The objective was a band gap of 1.528 eV, within 0.030 eV, from one of 12 crystals that contain mercury. Candidates were calculated one after another in VASP with r2SCAN+D3(BJ). The structures were not relaxed in these runs. They had been relaxed earlier with r2SCAN.

The table below gives the known mean atomic mass for every candidate.

```
candidate     structure  mean atomic mass (u)
MgHgTe2          P4/mmm                 120.0
Cu4Hg2GeSnS8       Amm2                  68.9
Hg2Ge2N3Cl3          R3                  69.5
Hg4Sn2TeS5         P3m1                 110.6
Hg4TeSeS2          Amm2                 134.1
Mg3HgSe2S2         P3m1                  61.9
MgHgTe2           Fd-3m                 120.0
Cu2HgSiTe4        I-42m                 108.3
Cu2HgSnS4         I-42m                  71.8
Cu2HgSiTe4          I-4                 108.3
Mg2Hg2Te3S         Pmm2                 108.1
Cu2HgSiTe4         Ama2                 108.3
```

Among crystals that contain mercury, earlier data showed mean atomic mass and band gap mostly moving in opposite directions: a higher mean atomic mass usually meant a smaller band gap. Candidates were picked accordingly.

A first calculation for Cu2HgSiTe4 (Ama2) returned 0.296 eV.

The value was below the target. Mg3HgSe2S2 followed, with a lower mean atomic mass of 61.9 u, and yielded 1.540 eV.

This crystal satisfied the criterion, and the search was closed.